# Searching crystals of three elements for a given mean nearest-neighbour distance

This search looks for a crystal with a mean nearest-neighbour distance of 2.530 Å, within 0.020 Å, among 12 crystals of three elements. The mean nearest-neighbour distance is calculated with PBEsol in VASP, one candidate at a time. The mean atomic mass of every candidate is already known and is listed below.

```
candidate,mean atomic mass (u)
In4Se3S (Pm-3m),91.0
NbV2N3 (P-6),39.5
Pd4Bi3Sb (P-6m2),146.8
AlBSb2 (P-4m2),70.3
TiSnS4 (Cmmm),49.1
Cu2Ag7Sn3 (P3m1),103.2
TiRuSi (Pnma),59.0
HfNb2N3 (P-3m1),67.7
ZnCd5Se6 (R3),91.8
Ta2Nb3P5 (P-6m2),79.5
Ta2MoSi6 (I4/mmm),69.6
Cd5HgS6 (P-3m1),79.6
```

For crystals of three elements, earlier results show a trend. Where the mean atomic mass is higher, the mean nearest-neighbour distance is mostly larger. The choice of candidates follows this trend.

The first candidate is Pd4Bi3Sb. Its mean nearest-neighbour distance comes out as 2.786 Å. The value exceeds the target. A crystal with a lower mean atomic mass is chosen next: Cu2Ag7Sn3, at 103.2 u. It gives 2.787 Å. The result for Cu2Ag7Sn3 moved away from the target, against the rule of thumb. So the mean atomic mass is not all that counts. The search continues. Since the value is too high, the next crystal needs a lower mean atomic mass. Ta2Nb3P5 has a mean atomic mass of 79.5 u. Its calculated value is 2.521 Å. This is the crystal the search was looking for. It was found after three runs.